We ask at which strain along [1-100] under uniaxial stress the mean nearest-neighbour distance of ZrMoN2 (P-3m1) reaches 2.2477 Å, within 0.0005 Å, and answer this with MACE-MPA-0 calculations in MACE. Calculations are available only at the following settings: -2, -1, 0, +1 and +2 %.

At +2 %, the initial run returns 2.2492 Å.

The current value is too high, and the physics offers a clear guide here: stretching a crystal usually moves its atoms apart. Following this, the search turns to +1 %, where the value is 2.2466 Å.

The settings +1 % and +2 % are neighbours in the available range, and the target of 2.2477 Å lies between their results, yet neither result falls within the tolerance. The closest is +1 %, with 2.2466 Å. A straight line between the two results would reach the target at about +1.4 %.